**Search over thickness of a film with (11-20) faces for a chosen ionisation energy of GaAlP2 (P3m1)**

This search looks for the thickness of a film with (11-20) faces that brings the ionisation energy of GaAlP2 (P3m1) to 5.705 eV, to within 0.008 eV, using LDA calculations in CP2K. A prior relaxation with PBE provided the crystal structures for these calculations. The workflow accepts 5.8, 7.8, 9.7 and 11.7 Å as settings and no others.

The initial run is made at 9.7 Å and gives 5.764 eV. The value is above the target, and the direction is not yet known. A second run is made at 5.8 Å, giving 5.876 eV. The last step went the wrong way. The next run is at 11.7 Å, on the other side, and gives 5.706 eV. The target of 5.705 eV is met within the tolerance after three runs.